Among 10 films with (11-20) faces, we look for one with a surface energy of 1.67 J/m², within 0.10 J/m². Each candidate is calculated in turn with PBE in Quantum ESPRESSO 7.5.

The candidates and their mean nearest-neighbour distances, as found in earlier calculations, are these:

| candidate | crystal structure | film | mean nearest-neighbour distance (Å) |
|---|---|---|---|
| GeSn4Te4Se(11-20) | R3m | 6.6 Å | 2.80 |
| CsMgCl3(11-20) | P6_3/mmc | 11.2 Å | 2.70 |
| VWN2(11-20) | P-6m2 | 4.2 Å | 2.02 |
| Ti2PN(11-20) | R-3m | 9.5 Å | 2.18 |
| GaInP2(11-20) | R-3m | 7.6 Å | 2.46 |
| TaVC2(11-20) | R-3m | 6.2 Å | 2.03 |
| ZrRuN2(11-20) | R-3m | 9.9 Å | 2.13 |
| ZrTaCN(11-20) | R3m | 6.4 Å | 2.11 |
| CaZrBi2(11-20) | R-3m | 6.5 Å | 3.03 |
| WSiC2(11-20) | R3m | 7.8 Å | 1.90 |

Among films with (11-20) faces, a larger mean nearest-neighbour distance has mostly gone with a lower surface energy in earlier results, and the search uses this.

The first candidate is CsMgCl3(11-20), with a surface energy of 0.15 J/m².

This is too low, so a crystal with a smaller mean nearest-neighbour distance is next: Ti2PN(11-20), with 2.18 Å. It gives 1.64 J/m².

This result lies within the tolerance, which identifies the crystal being searched for.